The question is which of 11 films that contain indium has an electron affinity of 3.771 eV, within 0.040 eV. The electron affinity is calculated with PBE+D3(BJ) in GPAW 26.7.0, one candidate after the other. Before these calculations, all structures had been relaxed with PBEsol.

Below is the band gap for each candidate. These values come from earlier calculations.

\begin{tabular}{lrrr}
\hline
candidate & crystal structure & film & band gap (eV) \\
\hline
InP(110) & zinc blende & 12.5 Å & 1.13 \\
LiInTe2(11-20) & P3m1 & 9.0 Å & 1.14 \\
AlIn2P3(010) & Imm2 & 12.2 Å & 1.34 \\
InAgGe2O6(11-20) & R-3 & 10.4 Å & 1.26 \\
AlIn4Sb3As2(010) & Cm & 8.9 Å & 0.96 \\
AlGa4InAs2P4(010) & Cm & 17.8 Å & 0.82 \\
GaInP2(11-20) & R3m & 6.0 Å & 0.54 \\
AgInTe2(11-20) & R3m & 9.2 Å & 0.67 \\
GaIn2P3(100) & I-4m2 & 4.0 Å & 1.54 \\
AlInP2(11-20) & R3m & 4.0 Å & 2.07 \\
Al2InAsP2(100) & Imm2 & 8.0 Å & 1.30 \\
\hline
\end{tabular}

Among films that contain indium, a larger band gap mostly goes with a smaller electron affinity. Earlier results show this, and the search uses it.

First we calculate LiInTe2(11-20). The electron affinity is 4.387 eV. This is too high. So a crystal with a larger band gap is next: GaIn2P3(100), with 1.54 eV. It gives 3.796 eV. This is the one that was looked for. The search stops after two runs.